At what biaxial strain in the (0001) plane would the band gap of ScInO3 (P6_3/mmc) reach 2.376 eV, within 0.010 eV? Calculations with PBE in VASP were used to find out. Before these calculations, the crystal structures had been relaxed with PBEsol. Only a fixed set of settings was available for the simulations: -1, -0.5, 0, +0.5 and +1 %.

At 0 %, the starting point, the result was 2.444 eV. The value was above the target, but one run gave no direction, so the next was made at +1 %, giving 2.312 eV.

A straight line through the last two runs reached the target at about +0.52 %. The nearest available setting was +0.5 %, which gave 2.378 eV. That settled it. The result lay within the tolerance, and three runs had been enough.